## The change in volume per atom as a selection criterion for niobium-doped crystals that contain carbon

The task is to find, among 9 niobium-doped crystals that contain carbon, one with a change in volume per atom of -1.2 % ± 0.1 %. Candidates are calculated one after another with SevenNet-0 in SevenNet.

The following values of distance to the site's neighbours come from earlier calculations on the candidates.

```
candidate    crystal structure                                                              defect  mean distance to neighbours (Å)
SrScB4C4                  P4/m                                          Nb-doped, cell of 40 atoms                             2.66
TiSiC2                    P3m1                                          Nb-doped, cell of 32 atoms                             2.07
WSiC2                   P6_3mc                                          Nb-doped, cell of 32 atoms                             2.14
Hf2Ti2C3N                 R-3m                                          Nb-doped, cell of 32 atoms                             2.23
TiTa2MoC2                 P3m1                                          Nb-doped, cell of 24 atoms                             2.18
TaSi2C3                   P3m1                                          Nb-doped, cell of 48 atoms                             2.09
Zr2CN                     R-3m                                          Nb-doped, cell of 28 atoms                             2.31
VAlC2                     P3m1  Nb-doped, +2% biaxial strain in the (0001) plane, cell of 32 atoms                             2.13
Ti3Al2Mo3C4               P3m1                                          Nb-doped, cell of 48 atoms                             2.15
```

A guide for the search comes from earlier results for niobium-doped crystals that contain carbon. Within this group, a larger distance to the site's neighbours mostly goes with a smaller change in volume per atom.

1. Candidate 1 is Nb-doped TaSi2C3, giving 0.1 %.
2. The value is too high. We move to a larger distance to the site's neighbours and take Nb-doped Zr2CN (2.31 Å), which gives -0.9 %.
3. Since the value is too high, the next crystal should have a larger distance to the site's neighbours. The choice is Nb-doped SrScB4C4, at 2.66 Å, and it yields -1.2 %.

That is within the tolerance, so this is the crystal the search was meant to find.